The question addressed here is which strain along [0001] under uniaxial stress gives GePb2C (R3m) a Fermi velocity of 5.670 ×10⁵ m/s, with a tolerance of 0.008 ×10⁵ m/s. The answer is obtained from PBEsol calculations in CP2K 2026.2. Calculations are available only at the following settings: -0.75, 0, +0.75 and +1.5 %.

At -0.75 %, the starting point, the calculation returns 5.644 ×10⁵ m/s.

At the extreme setting used first, the computed value is too low. The remaining settings lie on a single side, and 0 % is taken next. It gives 5.672 ×10⁵ m/s.

As this lies within the tolerance, the search terminates here.